## Selecting one of the crystals that contain aluminium by its bulk modulus

The search covers 14 crystals that contain aluminium. The goal is a bulk modulus within 5.00 GPa of 172.24 GPa, computed with SevenNet-0 in SevenNet for one candidate after another.

The volume per atom of every candidate is known from earlier calculations and listed below.

| candidate | volume per atom (Å³) |
|---|---|
| Al3InSn2O8 (Cm) | 13.87 |
| Al4Co2PtRu (Cmmm) | 12.83 |
| Al3Ni (Cu3Au type) | 14.17 |
| ZnAl3FeNi3 (P4mm) | 11.96 |
| AlAuS2 (P6_3/mmc) | 20.11 |
| Y3AlIn2N6 (P3m1) | 16.49 |
| La2LuAlO6 (C2/m) | 12.95 |
| Al2Co (CdI2 type) | 13.67 |
| Al5NiCu2Rh2 (C2/m) | 14.15 |
| Zr4AlPb (P-6m2) | 22.17 |
| Al6Sb5As (P3m1) | 29.06 |
| Al4NiRhIr2 (P4mm) | 13.22 |
| Al3SbAs2 (P3m1) | 25.53 |
| V3AlO6 (R3) | 10.27 |

The choice follows a trend from earlier results for crystals that contain aluminium: where the volume per atom is larger, the bulk modulus is mostly lower. The first candidate is Al3InSn2O8, with a bulk modulus of 64.99 GPa. To raise the value, the next choice has a smaller volume per atom: V3AlO6, with 10.27 Å³, giving 181.31 GPa. A straight line through the last two results puts the target at a volume per atom of about 10.55 Å³. Of the remaining candidates, ZnAl3FeNi3 comes nearest (11.96 Å³) and gives 174.04 GPa. That matches the target of 172.24 GPa, and the search among the crystals stops here.